For Li2O (antifluorite), the share of Li replaced by Na is varied until the band gap equals 1.91 eV within 0.08 eV. Each run uses PBE in CP2K. For this search, runs are limited to 0, 25, 50, 87.5 and 100 %.

At 0 %, the first calculation yields 5.05 eV. The first run used the outermost setting and gave a value that is too high. Only settings on one side remain, so the next run uses 25 %. It gives 3.57 eV. Fitting a straight line to the last two results puts the target near 53 %. The run is made at 50 %, the nearest available setting, and gives 2.79 eV. A straight line through the last two runs reaches the target at about 78 %. The nearest available setting is 87.5 %, which gives 1.94 eV. That lies within the tolerance, so no further run is needed. Total: four runs.